Finding the biaxial strain in the (100) plane at which SiGe (Imm2) attains a target maximum zone-centre phonon frequency without LO shift

Calculations with LAMMPS at the Tersoff level were used to find the biaxial strain in the (100) plane for which the maximum zone-centre phonon frequency without LO shift of SiGe (Imm2) lies within 2.00 cm⁻¹ of 520.32 cm⁻¹. Only a fixed set of settings could be run, namely -2.25, -1.5, -0.75 and 0 %.

My first calculation was made at 0 % and gave 514.96 cm⁻¹.
At the extreme setting used first, the result came out too low. This left settings on one side only, and the following run, at -1.5 %, gave 536.57 cm⁻¹.
The results at -1.5 % and 0 % enclose the target. A run at -0.75 %, between them, gave 525.88 cm⁻¹.
This search found no suitable setting. For the neighbouring settings -0.75 % and 0 %, the results lie on either side of 520.32 cm⁻¹, each outside the tolerance. I take 0 %, at 514.96 cm⁻¹, as the closest, and linear interpolation suggests about -0.37 %.